Goal: a mean nearest-neighbour distance of 2.983 Å (within 0.003 Å) for Li (hcp), reached by changing the biaxial strain in the (11-20) plane. Calculations were done with optB88-vdW in SIESTA. The possible settings were 0, +1.2, +2.4 and +3.6 %, and runs were restricted to these.

Starting at +1.2 %, we obtained 3.022 Å. Because the value was too high and one run gave no direction, we made a second run at +3.6 %. It came out at 2.984 Å. With that, the target was met and the search was closed.